Find, with PET-OMat-S in UPET 0.3.1, the biaxial strain in the (001) plane that gives Si2GeO6 (C2) a volume per atom of 13.75 Å³ within 0.02 Å³. Only the settings -1, -0.5, 0, +0.5 and +1 % are available for runs.

A first run at 0 % yields 13.65 Å³. Stretching a crystal usually gives it more volume. With the value too low, the search moves to +1 %, which gives 13.85 Å³. The last two runs, joined by a straight line, point to about +0.50 %. At +0.5 %, the closest available, the result is 13.75 Å³. This is within the tolerance of the target, so the search ends.